The question is which of 12 crystals that contain titanium has a formation energy of -0.463 eV/atom, within 0.100 eV/atom. The formation energy was calculated for one candidate at a time, with MACE-MPA-0 in MACE. The volume per atom of each candidate is known from earlier calculations and is listed below.

```
candidate,volume per atom (Å³)
ZrHfTi2O8 (P-1),11.8
Ti2TaRuO8 (Immm),11.2
Ti2Co3Ag (R-3m),14.0
TiNbGe2 (Cmmm),16.6
Ba2TiRuO6 (Fm-3m),13.2
Ti2NbVSi8 (C222),13.9
HfTiTaSi6 (P2),14.9
TiSn2C3 (P3m1),14.6
SrTiSnPbO6 (Pmmm),13.1
Ti2W3 (C2/m),16.1
TiV3Co8Sn4 (Pm-3m),13.6
TiMoN (R3m),12.0
```

For crystals that contain titanium, previous results indicate that the volume per atom and the formation energy tend to rise together: where the volume per atom is larger, the formation energy is mostly higher as well. This informs the order of candidates. The calculation for Ti2W3, the first candidate, gives -0.037 eV/atom. Since the result is above the target, I chose a crystal with a smaller volume per atom, namely HfTiTaSi6 (14.9 Å³), which gave -0.476 eV/atom. This crystal is therefore the one that was sought.